### Searching crystals of three elements for a given volume per atom

Target: a volume per atom of 15.195 Å³, within 0.800 Å³. Candidates: 12 crystals of three elements. Each is calculated in turn with PET-MAD-S 1.6 in UPET. Candidates with their known mean atomic mass:

| candidate | structure | mean atomic mass (u) |
|---|---|---|
| Mg4CdSe5 | I-4m2 | 60.45 |
| GaAl3N4 | Cm | 25.84 |
| MgHgSe2 | R3m | 95.71 |
| ZnCdTe2 | Pmn2_1 | 108.25 |
| CaTiO3 | cubic perovskite | 27.19 |
| TiSiC2 | R3m | 24.99 |
| Al2InN3 | Cc | 35.13 |
| TiPbS3 | cubic perovskite | 70.25 |
| Ba2PdH6 | Cmce | 43.01 |
| NaInO | P4/mmm | 51.27 |
| Al4As3P | Pmm2 | 45.46 |
| Y4As2Te3 | P-43m | 98.70 |

Earlier results for crystals of three elements suggest that a higher mean atomic mass usually comes with a larger volume per atom. The search uses this.

The search starts with Al2InN3, which gives 11.905 Å³. Since the value is too low, Al4As3P is tried next for its higher mean atomic mass of 45.46 u. It gives 22.307 Å³. By a straight line through the two latest results, the target lies near a mean atomic mass of 38.40 u. Ba2PdH6, at 43.01 u, is nearest and gives 14.134 Å³. The search ends here without a match. Going by the results so far and the search rule, the wanted crystal should have a mean atomic mass between 43.01 u and 45.46 u. None of the untried candidates falls in that range. The closest result was that of Ba2PdH6, at 14.134 Å³.